# Finding the pressure that gives VAl3 (I4/mmm) a chosen lattice parameter c

The task here is to find the pressure that brings the lattice parameter c of VAl3 (I4/mmm) to 8.122 Å, with a tolerance of 0.010 Å. The answer comes from calculations with r2SCAN using VASP 6.6.1. Calculations are available only at the following settings: 0, 3, 6 and 12 GPa.

The first run, at 0 GPa, gives 8.236 Å. The value so far is too high. Since pressure usually shortens the lattice parameters, the next setting should lie on the side this indicates, so we try 3 GPa. It gives 8.175 Å.

A linear estimate from the last two runs puts the target at about 5.6 GPa. The nearest setting we can use is 6 GPa, and it gives 8.120 Å. That is close enough to 8.122 Å, and the search stops after three runs.